Target: a band gap of 5.863 eV for SiO2 (rutile), within 0.050 eV. The setting varied is biaxial strain in the (100) plane, and each run is carried out with PBE in FLEUR MaX-R8.1. Before these calculations, all structures had been relaxed with PBEsol. Only the settings -2, -1, 0, +1 and +2 % are available for runs in this workflow.

The first run, at 0 %, gives 5.371 eV. This is too low, and one run does not show which way to go, so a second run is made at +2 %. It gives 4.934 eV.

A straight line through the last two runs reaches the target at about -2.3 %. The nearest available setting is -2 %, which gives 5.865 eV. As this falls within the tolerance, the search is complete after three runs.

The following table records each of the runs in turn, from first to last.

| strain (%) | band gap (eV) |
|---|---|
| 0 | 5.371 |
| 2 | 4.934 |
| -2 | 5.865 |